Among 9 crystals that contain boron, we look for one whose shear modulus is 268 GPa, give or take 5 GPa, using PBEsol in SIESTA to calculate one candidate after another. Each candidate's formation energy has been calculated before. The values are as follows.

| candidate | structure | formation energy (eV/atom) |
|---|---|---|
| B4PN3 | P-43m | -0.8616 |
| In2BSb3 | I-4m2 | 0.2805 |
| GaBP2 | P-4m2 | -0.2215 |
| VBS4 | I-4 | -0.4973 |
| GaBN2 | P3m1 | -0.7666 |
| YAg3B | Pm-3m | 0.0563 |
| YPt3B | R-3m | -0.7723 |
| La3InB | Pm-3m | -0.1494 |
| AlInB2O6 | R-3 | -2.5696 |

A pattern from earlier results for crystals that contain boron helps here: those whose formation energy is higher mostly have a shear modulus that is lower.

Calculated first, In2BSb3 yields a shear modulus of 23 GPa.

The result is too low. Aiming higher, we pick a candidate with a lower formation energy, namely B4PN3 with -0.8616 eV/atom, and obtain 267 GPa.

That is close enough to the target to end the search, after two runs, with this crystal.